At which thickness of a film with (010) faces does the density of states near the Fermi level of WMo (Cmmm) reach 0.790 states/eV per atom, to within 0.010 states/eV per atom? Calculations with rev-vdW-DF2 in CP2K are used to find out. The choice of settings is limited to 4.4, 6.7, 8.9 and 11.1 Å, and no further values can be calculated.

We begin at 8.9 Å, which gives 0.833 states/eV per atom. The value is too high. A single run cannot tell us in which direction to move, so we try 6.7 Å next, which gives 0.917 states/eV per atom. Going in that direction made matters worse. A run at 11.1 Å, on the other side, gives 0.796 states/eV per atom. The result falls within the tolerance, so no further runs are needed. In all, three runs were made.